One candidate at a time, PBE calculations in the unnamed code give the density of states near the Fermi level of 11 films that contain hafnium, until one reaches 1.183 states/eV per atom within 0.030 states/eV per atom.

Known from earlier work, the mean nearest-neighbour distance of each candidate is shown below.

```
candidate        crystal structure                     film  mean nearest-neighbour distance (Å)
HfNi4As2(001)             P4_2/mnm                    3.8 Å                               2.3969
ZrHf2Si6(110)                    –  11 Å, Zr at the surface                               2.5280
Hf2InC(10-10)             P6_3/mmc                    5.8 Å                               2.4482
Hf3NbCdPt(100)                   –  12 Å, Nb at the surface                               2.7767
Hf2Cd(001)                  I4/mmm                   13.7 Å                               3.0748
HfNbAl6(010)                  C2/m                    3.9 Å                               2.6654
Hf2TiCN2(010)                 Imm2                   11.3 Å                               2.1784
HfVWC3(11-20)                 P3m1                    9.4 Å                               2.0419
ZrHf2TiSi4(010)                  –  11 Å, Ti at the surface                               2.5614
Sr2HfRuO6(100)                I4/m                   11.4 Å                               2.0870
ZrHfSi2(010)                Pmc2_1                    5.3 Å                               2.5676
```

Previous work on films that contain hafnium shows that their mean nearest-neighbour distances and densities of states near the Fermi level mostly increase together, which guides the selection.

For ZrHfSi2(010), calculated first, the result is 1.048 states/eV per atom.

The result is below the target. We turn to HfNbAl6(010), whose mean nearest-neighbour distance is larger at 2.6654 Å, and obtain 0.719 states/eV per atom.

Contrary to the expectation from its mean nearest-neighbour distance, HfNbAl6(010) is further from the target. We continue with this in mind. To raise the result, we choose Hf2Cd(001), whose mean nearest-neighbour distance of 3.0748 Å is larger. The calculation gives 1.183 states/eV per atom.

That settles the search: this crystal is the one wanted.